Goal: a band gap of 0.762 eV, to within 0.050 eV. The candidates are 12 crystals that contain arsenic. SCAN calculations in VASP are run for one at a time. Each crystal structure was first relaxed with r2SCAN, then used in these calculations.

The mean atomic mass of each candidate is already known:

```
candidate          mean atomic mass (u)
AlGa7Sb4As4 (Pm)                  81.36
As3N5 (Imm2)                      36.85
Al3InSb3As (Cm)                   79.50
LaPd2As2 (I4/mmm)                100.32
Al3Ga3In2As8 (C2)                 69.95
AlGaInAs3 (I4mm)                  72.72
Al2SbAs (R3m)                     62.66
Pd2As (Cmc2_1)                    95.92
Ga4In3As5P2 (R3m)                 75.71
Ga6SbAs3P2 (Cm)                   68.90
TlPd5As (P4/mmm)                 115.91
AlIn2AsP2 (Cm)                    65.58
```

A rule from earlier results applies to crystals that contain arsenic. Those with a higher mean atomic mass mostly have a smaller band gap. So the mean atomic mass guides the choice.

The search begins with Al3InSb3As. It gives 0.564 eV. Too low. We move to a lower mean atomic mass and pick AlGaInAs3 (72.72 u). The result is 0.000 eV. AlGaInAs3 did not follow the trend. Its result lies further from the target. Clearly mean atomic mass is only part of the picture. The search goes on. Because the result is too low, As3N5 is calculated next. Its mean atomic mass of 36.85 u is lower, and it yields 1.429 eV. Linear estimate: mean atomic mass near 53.59 u. Of the remaining crystals, Al2SbAs is closest (62.66 u). The calculation gives 0.934 eV. A straight line through the last two results puts the target at a mean atomic mass of about 71.63 u. Of those left, Al3Ga3In2As8 comes nearest, at 69.95 u. It gives 0.749 eV. This is within the tolerance. It is the crystal we were looking for.